## Finding the biaxial strain in the (11-20) plane that gives Ge5Sn3 (P3m1) a target volume per atom

The search looks for the biaxial strain in the (11-20) plane that brings the volume per atom of Ge5Sn3 (P3m1) to 27.282 Å³ within 0.060 Å³, using PBE calculations in VASP. Each run must use one of the following settings: -3, -2, -1 and 0 %.

The first run, at 0 %, gives 28.420 Å³. The value is too high, and stretching a crystal usually gives it more volume. The next setting is therefore -2 %, with a result of 27.633 Å³. The last two runs give a linear estimate of about -2.9 %, so the next run is at -3 %, the nearest available setting. It gives 27.277 Å³. With this result inside the tolerance, the search for 27.282 Å³ is complete.